## Finding a crystal with a given formation energy among crystals that contain sodium

Calculations with PBEsol in VASP are used to search 12 crystals that contain sodium. The target is a formation energy of -0.90 eV/atom, with a tolerance of 0.10 eV/atom. One candidate is calculated at a time.

The table below gives the volume per atom of each candidate, taken from earlier calculations.

\begin{tabular}{lrr}
\hline
candidate & structure & volume per atom (Å³) \\
\hline
NaHgSb & P4/nmm & 27.170 \\
Na6AlGaF12 & R-3m & 12.899 \\
NaGaSe2 & I4/mcm & 22.392 \\
NaAs3H2O9 & P-1 & 11.719 \\
Na3SbTe4 & Pm-3m & 29.568 \\
Na2LiS3 & Amm2 & 20.084 \\
Na2ZnSnO4 & P1 & 11.545 \\
NaLiAl2Si4O12 & C2 & 10.012 \\
NaPt2 & cubic Laves & 17.409 \\
Na2LiTe3 & Cmcm & 29.218 \\
NaAsSe2 & Cm & 24.239 \\
NaAsF6 & R-3 & 12.704 \\
\hline
\end{tabular}

For crystals that contain sodium, earlier results indicate that the volume per atom and the formation energy tend to rise together. This informs which candidate to try.

A first calculation, for NaAs3H2O9, gives a formation energy of -1.32 eV/atom.

The result lies below the target. We therefore turn to a crystal with a larger volume per atom: Na6AlGaF12, at 12.899 Å³. Its value is -2.90 eV/atom.

The result for Na6AlGaF12 moved away from the target, against the rule of thumb. The volume per atom is not all that counts. The search continues. With the result below the target, we turned to NaHgSb, whose volume per atom of 27.170 Å³ is larger. It yielded -0.22 eV/atom.

The last two results define a straight line. It reaches the target at a volume per atom of about 23.549 Å³. Among those left, NaAsSe2 is closest, at 24.239 Å³, and gives -0.49 eV/atom.

A linear estimate from the last two results points to a volume per atom near 19.788 Å³. The closest candidate left is Na2LiS3, with 20.084 Å³. Its value is -0.86 eV/atom.

This is the crystal we were looking for.